### Search over share of Se replaced by Te for the wanted lattice parameter a of ZrTiSe4 (single layer)

This part of the work searches over share of Se replaced by Te for ZrTiSe4 (single layer) until its lattice parameter a matches 3.86 Å to within 0.01 Å, using PBE calculations in the unnamed plane-wave code. The available settings are 0, 25, 50, 75 and 100 %, and nothing in between can be run.

At 0 %, the starting point, the result is 3.67 Å. A value that is too low from the very end of the range narrows things down to one side. Our next run therefore used 50 %, and it returned 3.72 Å. Right direction, not far enough yet. Going on to 75 %, we get 3.80 Å. Following a straight line through the last two runs, the target should be near 94 %. At 100 %, the nearest setting available, we get 3.86 Å. With that inside the tolerance, we can stop. The search used four runs altogether.